## Which of the point defects in crystals that contain nitrogen comes closest to a target change in volume per atom

Here the task is to pick, out of 11 point defects in crystals that contain nitrogen, one whose change in volume per atom is 2.9 %, within 0.2 %. Each candidate is run separately with PBEsol in Quantum ESPRESSO 7.5.

Earlier calculations give the distance to the site's neighbours of every candidate, listed below.

```
candidate   crystal structure                      defect  mean distance to neighbours (Å)
HfTiN2                 P4/mmm  Se-doped, cell of 32 atoms                            2.465
Y3Sc3InN7                 R3m  Ga-doped, cell of 42 atoms                            2.290
Zr2Ti2C3N                 R3m                      25% Nb                            2.233
Zr5HfN6                  Pmmm   C-doped, cell of 24 atoms                            2.267
Hf2TiCN2                 P3m1  Si-doped, cell of 24 atoms                            2.398
ZrTiCN                    R3m  Ge-doped, cell of 32 atoms                            2.423
Sc2AlIn3N6               P3m1                    16.7% Hg                            2.819
AlIn2N3                 P-3m1                      25% Sn                            2.312
ZrTiRuN3                 P3m1                     8.33% S                            2.392
WMoN2                P6_3/mmc   C-doped, cell of 32 atoms                            2.153
Sc3In2N5                 C2/m                     6.67% C                            2.271
```

Earlier results for point defects in crystals that contain nitrogen show that those with a larger distance to the site's neighbours mostly have a larger change in volume per atom, which helps guide the choice.

A first run on Ga-doped Y3Sc3InN7 yields -0.5 %. That is too low, so a crystal with a larger distance to the site's neighbours comes next: Se-doped HfTiN2, whose distance to the site's neighbours is 2.465 Å. It gives 4.6 %. A straight line through the last two results puts the target at a distance to the site's neighbours of about 2.407 Å. Of those left, Si-doped Hf2TiCN2 comes nearest (2.398 Å), and it gives 4.5 %. Since the result is above the target, I picked AlIn2N3 with 25% Sn, with a smaller distance to the site's neighbours of 2.312 Å, and got 2.8 %. This crystal matches 2.9 % within tolerance, which ends the search.